The target is a band gap of 1.21 eV for Si (diamond), within 0.03 eV. I varied the thickness of a hydrogen-capped film with (111) faces and calculated each setting with r2SCAN in VASP. Any run would have to use one of 6.3, 9.4, 12.6 and 15.7 Å.

I started at 15.7 Å. That gives 1.10 eV. My first run sat at the very end of the available settings. Its value came out too low. So the search can only move in one direction. I ran 12.6 Å next. The result is 1.19 eV. That is within the tolerance, so the search stops here.